On the choice of pressure that gives TiAlCu2 (Heusler) a desired mean nearest-neighbour distance

We ask what pressure brings the mean nearest-neighbour distance of TiAlCu2 (Heusler) to 2.53 Å, allowing a deviation of 0.01 Å. The answer is sought through calculations with LDA in GPAW. The calculations, however, can be carried out only at the settings 0, 4, 8 and 16 GPa, and the answer must therefore be sought among these values.

A first calculation at 0 GPa yields 2.55 Å.

It is known that pressure usually brings the atoms closer together. With the current value too high, this fixes the side on which the search must continue, and the run with 4 GPa returned 2.53 Å. This meets the target 2.53 Å within the tolerance, which concludes the search after two runs.